Among 11 crystals of space group Cmmm that contain oxygen, we want one with a lattice parameter a of 6.549 Å, give or take 0.060 Å. The calculations use PBE+U in the unnamed plane-wave code and treat one candidate per run. For every candidate, the mean atomic mass is known beforehand and given below.

| candidate | mean atomic mass (u) |
|---|---|
| ZrGeO4 | 38 |
| NbMoO4 | 42 |
| Mg7ZnO8 | 23 |
| SrCaHf2O6 | 58 |
| HfGeO4 | 53 |
| SrCaZr2O6 | 41 |
| NbWO4 | 57 |
| TaNbO4 | 56 |
| SrCaTi2O6 | 32 |
| NbRuO4 | 43 |
| TiGeO4 | 31 |

Among crystals of space group Cmmm that contain oxygen, a higher mean atomic mass has mostly gone with a larger lattice parameter a in earlier results, and the search uses this to choose the next candidate.

The search begins with NbWO4, whose lattice parameter a is 7.033 Å. Since the value is too high, we pick HfGeO4, whose mean atomic mass is lower at 53 u. The calculation gives 6.580 Å. With 6.580 Å, HfGeO4 meets the target. In total we needed two runs.